Runs at different values of the strain along [11-20] under uniaxial stress were performed with rigid-ion Morse in LAMMPS 22 Jul 2025 in order to bring the volume per atom of Mg5Zn2O7 (R-3m) to 9.283 Å³, within 0.005 Å³. Only the settings -2.25, -1.5, -0.75 and 0 % could be sampled in the runs.

The first calculation, at 0 %, gives 9.389 Å³. The last value was found to be too high. This points to the side of −1.5 %, because stretching a crystal usually gives it more volume, and a value of 9.318 Å³ was obtained with that setting.

The straight line through the two latest values crosses the target at roughly −2.24 %. Accordingly, −2.25 % is chosen as the nearest available setting, and 9.283 Å³ is obtained. The result therefore agrees with the target of 9.283 Å³ within the tolerance, so no further runs were made. In total, three runs were required.

In the following table, every run described above is reported in the order of execution.

```
strain (%)  volume per atom (Å³)
0                          9.389
−1.5                       9.318
−2.25                      9.283
```